This section seeks the biaxial strain in the (111) plane for which Fe7Ni (Im-3m) attains a density of 8.08 g/cm³, allowing a deviation of 0.02 g/cm³. The density is calculated with PBE using GPAW. Runs were possible at -1.6, -0.8, 0, +0.8 and +1.6 % only, and the discussion below is confined to these settings.

The search begins at +1.6 %, where the result is 7.79 g/cm³.

At 0 %, the calculation gives 7.98 g/cm³. This setting was selected because the preceding value was too low and because stretching a crystal usually lowers its density.

Drawing a straight line through the two most recent results, the target would be met at approximately -0.84 %. The calculation is therefore made at -0.8 %, the nearest available setting, and gives 8.08 g/cm³.

The result agrees with the target of 8.08 g/cm³ to within the tolerance, so no further runs are required.